Which of 11 crystals of the CsCl type has a lattice parameter a of 3.2476 Å, within 0.0400 Å? We calculate the lattice parameter a for one candidate at a time, with HF in VASP.

The mean atomic mass of every candidate is already known:

```
candidate,mean atomic mass (u)
SiF,24
MnSi,42
TiAl,37
MgB,18
NbSi,60
HfGe,126
ZnO,41
HfN,96
SnTe,123
PbS,120
SiO,22
```

Earlier results for crystals of the CsCl type show that those with a higher mean atomic mass mostly have a larger lattice parameter a. We use this to guide the choice. Starting with MnSi, we get a lattice parameter a of 3.4973 Å. Too high. We pick a crystal with a lower mean atomic mass, MgB (18 u), and get 2.9363 Å. Fitting a straight line to the last two points suggests a mean atomic mass of about 31 u. The candidate closest to that is TiAl (37 u): 3.2274 Å. That is close enough to the target of 3.2476 Å, so this crystal is the answer.